My question here is simple: what strain along [001] under uniaxial stress brings the volume per atom of LaYAl2O6 (P4/mmm) to 10.315 Å³, give or take 0.008 Å³? To find out, I ran PBEsol calculations in VASP 6.6.1. The settings available to me were limited to -1.6, -0.8, 0, +0.8 and +1.6 %.

The first calculation, at 0 %, comes out at 10.332 Å³.

So far the value was too high. It is well established that stretching a crystal usually gives it more volume, so the next setting to try was -0.8 %, and it gave 10.291 Å³. In the end no setting did the job. -0.8 % and 0 % are neighbours in the range, and the target of 10.315 Å³ lies between their results, but neither lands within the tolerance. The closer of the two is 0 %, with 10.332 Å³. A straight line between them would reach the target at about -0.33 %.